A target elastic constant C12 among crystals of the CsCl type that contain zinc

An elastic constant C12 of 100.71 GPa, within 4.00 GPa, is sought among 10 crystals of the CsCl type that contain zinc. Candidates are calculated one after another with PBEsol in VASP 6.6.1.

The volume per atom of every candidate is known from earlier calculations. It is listed in the following table.

| candidate | volume per atom (Å³) |
|---|---|
| NaZn | 22.158 |
| ErZn | 21.553 |
| ZnAg | 15.163 |
| ZnCu | 12.375 |
| BaZn | 31.731 |
| ZrZn | 17.878 |
| LaZn | 25.078 |
| ScZn | 18.006 |
| ZnNi | 11.505 |
| LiZn | 13.994 |

For crystals of the CsCl type that contain zinc, earlier results link a larger volume per atom with a lower elastic constant C12 in most cases. The choice of the next candidate followed this rule.

The first calculation, for LaZn, gives 43.17 GPa. This lies below the target. A smaller volume per atom is needed. ZrZn has 17.878 Å³ and gives 100.84 GPa. This crystal is therefore the one sought.